Calculations with PBEsol in the unnamed plane-wave code are used to locate the pressure at which Al3Pt2 (P-3m1) has a volume per atom of 15.187 Å³, within 0.080 Å³. Calculations are available only at 0, 5, 10 and 20 GPa.

Beginning at 0 GPa, the calculation returns 15.870 Å³.

It is known that pressure lowers the volume per atom. Given a result that is too high, the search continued with 5 GPa, which gave 15.426 Å³.

From a linear estimate through the last two points, the target lies at about 7.7 GPa. The next run therefore uses 10 GPa and gives 15.042 Å³.

The neighbouring settings 5 GPa and 10 GPa give results on either side of 15.187 Å³, both outside the tolerance. No setting in the search satisfies it. The best available is 10 GPa, with 15.042 Å³, while a linear estimate puts the target at about 8.1 GPa.